Among 11 crystals that contain aluminium, one with a band gap of 3.95 eV, within 0.20 eV, was sought. Each candidate was calculated in turn with r2SCAN in the unnamed code. Relaxation of the structures had been done with PBEsol, ahead of the calculations listed here. For all candidates the mean atomic mass was known in advance:

```
candidate     structure  mean atomic mass (u)
ScZnAlO4            R3m                    29
AlGa4InAs2P4         Cm                    58
Ba3AlAs3           Cmce                    95
Ti2AlN         P6_3/mmc                    34
NbAl2Co8W          P3m1                    67
Sc2Al2SiO8         C2/m                    23
Al2NiRu          P4/mmm                    53
LaLuAl2O6         I-42m                    46
AlCuSe2            R-3m                    62
AlGaIn2Sb4         P3m1                   102
AlAuTe2            P3m1                   120
```

Earlier results for crystals that contain aluminium showed that those with a higher mean atomic mass mostly had a smaller band gap. This guided the choice of candidates. NbAl2Co8W came first and gave a band gap of 0.00 eV. The result was too low. Next came Sc2Al2SiO8, with a lower mean atomic mass of 23 u, which gave 4.42 eV. A straight line through the last two results put the target at a mean atomic mass of about 28 u. Of the candidates left, ScZnAlO4 came nearest, at 29 u, and gave 3.83 eV. This one fell within the tolerance and was taken as the result of the search for 3.95 eV.